Search among crystals of two elements for a specified value of the minimum direct gap

A minimum direct gap of 1.0 eV, within 0.2 eV, is sought among 11 crystals of two elements. For this purpose, the candidates are calculated individually with GPAW at the LDA level. The structures used here were obtained from a previous relaxation with r2SCAN.

The mean atomic mass of each candidate is already known and is listed in the following table.

```
candidate  structure  mean atomic mass (u)
SiO2        P6_3/mmc                  20.0
OsP2            Pnnm                  84.1
GeO2          rutile                  34.9
SiGe5          I-4m2                  65.2
Ga2Te5          I4/m                 111.1
MgTe       rock salt                  76.0
SiGe7          P-4m2                  67.1
Ga2O3            R3m                  37.5
SiSe2         P3_121                  62.0
KCl        rock salt                  37.3
SiO2        P4_12_12                  20.0
```

Earlier results for crystals of two elements show that those with a higher mean atomic mass mostly have a smaller minimum direct gap. This was used to guide the choice of candidates. The search is started with SiO2 (P4_12_12), which gives 5.9 eV. As the value exceeds the target, a candidate with a higher mean atomic mass is chosen, namely OsP2 (84.1 u), which yields 1.0 eV. This crystal is thus the one sought, and no further candidates were calculated. In total, two runs were made.